**Which of the silicon-doped crystals has the wanted substitution energy**

I search 14 silicon-doped crystals for a substitution energy of 3.9 eV, allowing 0.2 eV. One candidate at a time, I compute the substitution energy with MACE-MPA-0 in MACE 0.3.16. Here is the change in volume per atom of each candidate as known from earlier calculations.

| candidate | crystal structure | defect | change in volume (%) |
|---|---|---|---|
| Al2In4Sb3As3 | P3m1 | Si-doped, cell of 36 atoms | -1.53 |
| GaInP2 | P3m1 | Si-doped, cell of 32 atoms | -2.30 |
| Al3GaPN3 | P3m1 | Si-doped, cell of 32 atoms | 0.06 |
| ScAl2N3 | P6_3mc | Si-doped, cell of 36 atoms | -2.62 |
| Al2Mo3C | P4_132 | Si-doped, cell of 24 atoms | 3.70 |
| MgGeN2 | Pna2_1 | Si-doped, cell of 32 atoms | 4.17 |
| Li2GaAu | F-43m | Si-doped, cell of 32 atoms | -0.92 |
| Al2Ga3InSb6 | P31m | Si-doped, cell of 36 atoms | -0.30 |
| ZrAs | P6_3/mmc | Si-doped, cell of 32 atoms | -0.05 |
| CuIrGeS4 | Imma | Si-doped, cell of 28 atoms | -1.26 |
| Al5GaAs2N4 | P3m1 | Si-doped, cell of 48 atoms | 3.31 |
| Ga6SbAs3PN | Cm | Si-doped, cell of 48 atoms | -0.26 |
| Al3BN4 | Cmc2_1 | Si-doped, cell of 64 atoms | 1.24 |
| Ge3N4 | P31c | Si-doped, cell of 28 atoms | 2.39 |

Earlier results for silicon-doped crystals show that those with a larger change in volume per atom mostly have a higher substitution energy. I use this to choose the next candidate.

My first choice is Si-doped CuIrGeS4, which gives -0.6 eV.

The value is too low, so the next candidate is Si-doped MgGeN2, with a larger change in volume per atom of 4.17 %. It yields 3.9 eV.

With this I have found the crystal for the target of 3.9 eV after two runs.